Finding the biaxial strain in the (001) plane that gives MgAuSb (half-Heusler) a set volume per atom

We sought the biaxial strain in the (001) plane at which the volume per atom of MgAuSb (half-Heusler) reached 22.45 Å³ to within 0.03 Å³, using PET-OMAD-S calculations in UPET 0.3.1. The available runs covered -2, -1, 0, +1 and +2 % and no other settings.

A first run at 0 % gave 22.39 Å³. Because stretching a crystal usually gives it more volume, and the value so far was too low, we moved to +2 %. It gave 22.68 Å³. The results at 0 % and +2 % bracketed the target. A run at +1 %, between the two, gave 22.54 Å³. No available setting reached the target of 22.45 Å³ within the tolerance. It lay between the results for the neighbouring settings 0 % and +1 %, of which 0 % was closer at 22.39 Å³. Drawing a straight line between the two gave about +0.4 %.